Finding a wanted effective electron mass among crystals that contain nitrogen

Target: an effective electron mass of 0.248 mₑ, within 0.020 mₑ. The candidates are 12 crystals that contain nitrogen. Their effective electron mass is calculated one by one with PBEsol in VASP 6.6.1.

For each candidate, the minimum direct gap is known from previous calculations. The table collects these values.

| candidate | minimum direct gap (eV) |
|---|---|
| ScGaN2 (R3m) | 2.30 |
| LiSnNO (Pca2_1) | 1.50 |
| Al3BN4 (Pm) | 4.26 |
| Y6ScInN8 (P2/m) | 0.40 |
| YGaIn2N4 (P3m1) | 0.43 |
| B6P5N (Cm) | 1.64 |
| Li2PNO2 (Cmc2_1) | 5.78 |
| ZrSn2N4 (Pm) | 0.75 |
| BNO4 (I-4) | 6.47 |
| AlGa5N6 (P3m1) | 2.14 |
| NaLi2AgH8N4 (C2) | 2.76 |
| Si2GeN4 (R3m) | 2.59 |

The candidates are crystals that contain nitrogen. For such crystals that contain nitrogen, earlier results link a larger minimum direct gap with a larger effective electron mass in most cases. The choice relies on this link.

The opening candidate is YGaIn2N4, with a result of 0.105 mₑ.

The result is too low. Next comes ZrSn2N4, with a larger minimum direct gap of 0.75 eV. Its value is 0.240 mₑ.

This crystal is the one sought. The search ends.